Screening crystals that contain ruthenium for a target formation energy

Among 11 crystals that contain ruthenium, one with a formation energy of −1.88 eV/atom within 0.07 eV/atom is sought. SevenNet-l3i5 calculations in SevenNet 0.13.0, one candidate at a time.

Each candidate's mean nearest-neighbour distance is already known from earlier calculations:

```
candidate          mean nearest-neighbour distance (Å)
BaCaRuBO6 (F-43m)                               1.9830
HfNiRuSi2 (Cccm)                                2.4202
Zr4Pt3RuSi4 (Pm)                                2.5755
LiRuSn4 (I4/mcm)                                2.8287
AlRuBi2O6 (R-3)                                 2.0409
Fe2RuPb (Heusler)                               2.7136
IrRu (WC type)                                  2.6971
TiRuO3 (Cc)                                     1.9706
Co2Ru2Si3Ge (Pm)                                2.3546
CuAgIrRu (P4mm)                                 2.6795
Rh3Ru5 (Im-3m)                                  2.6299
```

In earlier results for crystals that contain ruthenium, mean nearest-neighbour distances and formation energies mostly rise together: a larger mean nearest-neighbour distance usually means a higher formation energy. This guides the choice.

For BaCaRuBO6, the first candidate, formation energy is −1.58 eV/atom. Above the target, so a smaller mean nearest-neighbour distance is tried next. TiRuO3, at 1.9706 Å, gives −1.89 eV/atom. Match found after two runs: this crystal meets −1.88 eV/atom within tolerance.